# The biaxial strain in the (110) plane at which Li3Hg (Fm-3m) reaches a given Fermi velocity

The task here is to find the biaxial strain in the (110) plane at which the Fermi velocity of Li3Hg (Fm-3m) comes to 7.952 ×10⁵ m/s, within 0.005 ×10⁵ m/s. We answer it by calculation with PBEsol in GPAW. Only a discrete set of settings can be examined here, namely -0.8, 0, +0.8 and +1.6 %.

Starting at 0 %, we find 8.003 ×10⁵ m/s. Too high, then. To learn which way the value moves, a second run is made at -0.8 %, yielding 8.019 ×10⁵ m/s.

The step was in the wrong direction. A run on the other side, at +0.8 %, gives 7.952 ×10⁵ m/s. That is within the tolerance, and the search stops here.